# Strain along [001] under uniaxial stress required for a target maximum zone-centre phonon frequency without LO shift of Ge5C3 (P-43m)

Target: a maximum zone-centre phonon frequency without LO shift of 513.58 cm⁻¹ for Ge5C3 (P-43m), within 0.60 cm⁻¹, set by strain along [001] under uniaxial stress. Runs use GFN1-xTB in tblite. Settings other than -2, -1, 0, +1 and +2 % are not available.

Starting at 0 % gives 509.49 cm⁻¹.

Too low. One run gives no direction, so a second is made at +1 %: 507.86 cm⁻¹.

By a straight line through the last two results, the target lies at about -2.5 %. Run at the nearest setting, -2 %: 517.66 cm⁻¹.

The last two runs, joined by a straight line, reach the target at about -0.8 %. The run at -1 %, the nearest setting, yields 513.74 cm⁻¹.

The result is within the tolerance, so the search stops here, after four runs.